We seek the biaxial strain in the (10-10) plane at which NaLiNb2O6 (R3) attains a strain normal to the plane of −0.335 % to within 0.060 %, determining it through PET-OMAD-S calculations in UPET. Because runs can be performed only at -1, -0.5, +0.5 and +1 %, the discussion that follows is confined to these settings.

The first run, at +1 %, gives −0.596 %. The result so far was too low, and since a crystal that is stretched in a plane usually gets thinner across it, the next run used +0.5 %, which gave −0.298 %. This lies within the tolerance, and the search ended there. Interpolated between the runs, the setting for a value of precisely −0.335 % is about +0.562 %.